Locating the pressure that yields a desired lattice parameter c for Al2GaBN4 (P-6m2)

The aim is a lattice parameter c of 11.1190 Å (tolerance 0.0500 Å) for Al2GaBN4 (P-6m2), to be reached by varying the pressure. Calculations use PBE+D3(BJ) in Quantum ESPRESSO. The accessible settings are restricted to 0, 1, 2, 3 and 4 GPa.

The first run, at 1 GPa, gives 11.6161 Å. 2 GPa is chosen next because the value is too high and pressure usually shortens the lattice parameters. This run gives 11.3369 Å. Linear estimation from the two latest runs gives about 2.8 GPa. The nearest available setting is 3 GPa, which returns 11.1206 Å. The result is close enough to the target of 11.1190 Å, so no further runs are needed.

The table below summarizes every run in chronological order.

```
pressure (GPa),c (Å)
1,11.6161
2,11.3369
3,11.1206
```